### Matching a set band gap within crystals of space group R-3m

The target is a band gap of 2.491 eV, with a tolerance of 0.100 eV, among 13 crystals of space group R-3m. Each candidate is calculated in turn with r2SCAN+D4 in VASP 6.6.1. For the crystal structures, a prior relaxation with PBE+D3(BJ) was used. Known values of mean atomic mass for all candidates are listed here.

```
candidate  mean atomic mass (u)
Sb2Te3                    125.3
MgAl2S4                    29.5
Bi2Te3                    160.2
Bi2Te2S                   141.0
Bi2TeSe2                  140.7
GaS                        50.9
CdBr2                      90.7
Sb2TeSe2                  105.8
MgCl2                      31.7
MgIn2Se4                   81.4
Sb2Se3                     96.1
Bi2SO2                     96.4
Sb2S3                      67.9
```

Within crystals of space group R-3m, earlier results point to a smaller band gap for those with a higher mean atomic mass, in most cases. This serves as a guide in the search.

Starting with Bi2TeSe2, the calculation gives 0.804 eV. That is too low, so a crystal with a lower mean atomic mass comes next: Sb2TeSe2, with 105.8 u. It gives 0.312 eV. The result for Sb2TeSe2 moved away from the target, against the rule of thumb, so mean atomic mass is not all that counts. The search goes on. Since the value is below the target, a candidate with a lower mean atomic mass is chosen: GaS, at 50.9 u. Its result is 1.901 eV. By a linear estimate from the last two results, the target corresponds to a mean atomic mass of about 30.5 u. Among those left, MgAl2S4 is nearest with 29.5 u. It gives 2.498 eV. With this result, the search has found its crystal.